Question: what biaxial strain in the (001) plane gives Si4Ge5Sn (I-4m2) a mean nearest-neighbour distance of 2.4197 Å, within 0.0020 Å? The runs below use PBE as implemented in the unnamed plane-wave code. Available settings: -3.6, -2.4, -1.2 and 0 %. Calculations at other settings are not possible.

Starting at 0 %, I get 2.4583 Å. My current result is too high, and stretching a crystal usually moves its atoms apart. I therefore chose -2.4 % and obtained 2.4324 Å.

From a straight line through the last two points, the target lies at roughly -3.6 %. I use -3.6 % and get 2.4197 Å. This meets the target within the tolerance, which ends the search after three runs.